Among 10 crystals that contain aluminium, we look for one with a band gap of 3.2 eV, within 0.1 eV. Each candidate is calculated in turn, using WC in Quantum ESPRESSO. The geometries used here come from an earlier relaxation with r2SCAN. As a guide, the following table lists the mean atomic mass of each candidate, which is known beforehand.

```
candidate           mean atomic mass (u)
AlAs (zinc blende)                    51
AlGa3TlSb5 (R3m)                     105
TiAl3 (I4/mmm)                        32
Al2AgAuO4 (P-6m2)                     53
KAlC2O6 (R-3)                         19
Al2CoCu (Cmme)                        44
La2Al3BiO9 (P-3m1)                    47
Sc2AlGaO6 (P-6m2)                     28
AlIn2AsP2 (P3m1)                      66
Mo2AlN (P6_3/mmc)                     58
```

In earlier results for crystals that contain aluminium, candidates with a higher mean atomic mass have mostly had a smaller band gap, which points the search in a useful direction. We calculate AlIn2AsP2 first and obtain 0.8 eV. Since this falls short, we choose a candidate with a lower mean atomic mass, namely TiAl3 (32 u). Its result is 0.0 eV. The result for TiAl3 runs against the guide and away from the target, which shows that the mean atomic mass alone does not settle the matter. The search continues. To bring the value up, we pick KAlC2O6, whose mean atomic mass of 19 u is lower. This yields 4.7 eV. A linear estimate based on the last two results suggests a mean atomic mass of about 23 u. We therefore calculate Sc2AlGaO6, whose mean atomic mass of 28 u is the nearest remaining, and find 3.2 eV. That matches 3.2 eV within the tolerance, so this crystal is the one sought, found after four runs.